**WMoTe2S2 (Cm): determination of the biaxial strain in the (100) plane that yields a specified minimum direct gap**

For WMoTe2S2 (Cm), the biaxial strain in the (100) plane was sought at which the minimum direct gap equals 1.544 eV to within 0.008 eV, using GPAW with HSE06@PBE. Prior to these calculations, the structures had been relaxed using r2SCAN+D3(BJ). No settings other than -0.75, 0, +0.75 and +1.5 % are accessible in the calculations.

The first run, at 0 %, gave 1.501 eV. Being below the target, this value calls for a second run to show which way to go. At +1.5 %, 1.372 eV was obtained.

A straight line through the last two runs reaches the target at about −0.50 %. The nearest available setting, −0.75 %, gave 1.539 eV. This lies within the tolerance, and the search was completed.